Finding the share of In replaced by Al that gives a target density for In6SbAs4P (Cm)

Target: density of In6SbAs4P (Cm) equal to 5.272 g/cm³ within 0.090 g/cm³, varying share of In replaced by Al. Method SevenNet-0, code SevenNet. The setting can only take the values 0, 33.3, 50, 83.3 and 100 %.

Starting at 83.3 % gives 3.912 g/cm³. That is too low, and one run does not show which direction helps, so I ran 33.3 % as well: 4.795 g/cm³. A straight line through the last two runs hits the target at about 6 %. The nearest available setting is 0 %, which gives 5.252 g/cm³. That is close enough to 5.272 g/cm³ to be within the tolerance, so no further runs are needed.

The full list of runs, in order of execution:

```
share replaced (%)  density (g/cm³)
83.3                          3.912
33.3                          4.795
0                             5.252
```